At which pressure does the density of states near the Fermi level of Sc (hcp) come to 1.85 states/eV per atom, within 0.01 states/eV per atom? We answered this with PBE calculations in FLEUR. We took the structures from earlier relaxations with PBEsol. Only 0, 2, 4 and 6 GPa are available as settings for the runs.

We started at 4 GPa. This gives 1.79 states/eV per atom. Since the result is too low, we tried 0 GPa to see the trend. It gives 1.92 states/eV per atom. From a straight line through the last two results, the target lies at about 2.2 GPa. At 2 GPa, the closest setting, the value is 1.85 states/eV per atom. The search stops here, since the result matches 1.85 states/eV per atom within the tolerance.